## Screening crystals with the fluorite structure for a target minimum optical phonon frequency

This workflow searches 12 crystals with the fluorite structure for a minimum optical phonon frequency of 1005.23 cm⁻¹, accepting results within 40.00 cm⁻¹. Each candidate is calculated in turn with PBEsol in VASP 6.6.1.

For reference, the table below lists the volume per atom of every candidate, taken from earlier calculations.

| candidate | volume per atom (Å³) |
|---|---|
| SrH2 | 16.2 |
| AmO2 | 12.5 |
| ScH2 | 8.8 |
| ZrSe2 | 23.0 |
| RuSi2 | 14.9 |
| VH2 | 6.0 |
| PbBr2 | 32.0 |
| EuH2 | 13.7 |
| NiSi2 | 13.1 |
| NiCu2 | 13.1 |
| LuH2 | 10.2 |
| CaH2 | 12.9 |

In earlier results for crystals with the fluorite structure, crystals whose volume per atom is larger mostly have a minimum optical phonon frequency that is lower. This trend steers the search.

1. First, ZrSe2 is calculated, giving 127.43 cm⁻¹.
2. The last result is short of the target, so the search moves to ScH2, which has a smaller volume per atom (8.8 Å³). It returns 1024.19 cm⁻¹.

As this falls within the tolerance, the search ends with this crystal after two runs.